## Searching films that contain oxygen for a target electron affinity

This search covered 11 films that contain oxygen and sought an electron affinity of 3.823 eV, within 0.100 eV. Each candidate was calculated individually with PBE using CP2K 2026.2. For each candidate, the band gap had been obtained in earlier calculations. These values are shown below.

```
candidate	crystal structure	film	band gap (eV)
V2Tl4O7(10-10)	P-3m1	5.3 Å	2.550
SrZrO3(100)	Pnma	8.8 Å	3.592
CaPbO2(100)	Pmma	9.8 Å	1.196
TaNO(001)	C2/m	6.4 Å	1.983
Sr2MgB2O6(100)	C2/m	4.0 Å	2.629
Hf2S3O(001)	P2_1	13.1 Å	1.480
HfTiO4(100)	C2/m	15.4 Å	2.185
SnSiO4(110)	I4_1/amd	11.6 Å	1.736
HfWO4(100)	P2_1	5.0 Å	0.363
Sr2ZrHfO6(100)	I4/m	5.8 Å	3.693
TiWO4(001)	P2/c	9.8 Å	0.433
```

Among films that contain oxygen, a larger band gap had mostly gone with a smaller electron affinity in earlier results, and this was used to select the next candidate. First, 6.121 eV was obtained for SnSiO4(110). This result was too high, so a crystal with a larger band gap was taken next: SrZrO3(100), with 3.592 eV, gave 2.129 eV. A linear estimate based on the last two results gave a band gap of about 2.804 eV. The candidate Sr2MgB2O6(100), with 2.629 eV, was closest and resulted in 1.426 eV. The value for Sr2MgB2O6(100) did not follow the rule of thumb and lay further from the target. The band gap alone thus did not decide the outcome, and the search proceeded. As the result was too low, TaNO(001) followed, with a smaller band gap of 1.983 eV. It gave 4.136 eV. The last two results, joined by a straight line, pointed to a band gap of about 2.058 eV. Among those left, HfTiO4(100) was closest at 2.185 eV, and it gave 3.811 eV. The search among crystals ended here, as this candidate matched the target within the tolerance.